Among 17 crystals that contain tantalum, we look for one with a formation energy of −0.8640 eV/atom, within 0.0500 eV/atom. The formation energy is calculated with PET-OMAD-S in UPET for one candidate after another. The table below lists the mean atomic mass of each candidate, which is already known.

```
candidate            mean atomic mass (u)
Ta5NbN6 (P-6)                        90.1
Ta2Nb5WC2N6 (I4mm)                   69.9
Ta3Nb3Pb2 (R32)                     154.5
Ta3VW2N6 (Pmm2)                      87.1
TiTa (P-3m1)                        114.4
TaRu2 (cubic Laves)                 127.7
TaWB2 (R-3m)                         96.6
ZrTaC2 (P-4m2)                       74.0
TaC (P6_3/mmc)                       96.5
Ta2Nb4N3 (C2/m)                      86.2
Ta3Si2Ge4 (C222)                     98.8
Ti3Ta3Al2C4 (P3m1)                   65.7
TaW2Mo (Cmm2)                       161.1
TaV2WCN3 (P3m1)                      65.1
ScTaPb4 (F222)                      175.8
Ti3Ta3Si4 (Amm2)                     79.9
TaMo4 (R-3m)                        113.0
```

Earlier results for crystals that contain tantalum show that those with a higher mean atomic mass mostly have a higher formation energy. We use this to guide the choice. We begin with Ti3Ta3Al2C4, for which the calculation gives −0.7711 eV/atom. Too high, then, and so the next candidate should have a lower mean atomic mass. We take TaV2WCN3 (65.1 u) and find −0.8320 eV/atom. That is close enough to the target of −0.8640 eV/atom, so this crystal is our answer.